### Reaching a target Fermi velocity in HfCuN2 (P3m1) by adjusting the strain along [0001] under uniaxial stress

At what strain along [0001] under uniaxial stress does the Fermi velocity of HfCuN2 (P3m1) come to 2.49 ×10⁵ m/s, within 0.01 ×10⁵ m/s? Calculations with PBE in VASP 6.6.1 answer this. The available settings are limited to -4.5, -3, -1.5 and 0 %.

Starting at 0 %, the result is 2.44 ×10⁵ m/s. The value from the first run, made at one end of the range of settings, is too low. The remaining candidates all lie on one side of it. Taking −3 % next, we get 2.49 ×10⁵ m/s. That is within the tolerance, so the search ends here.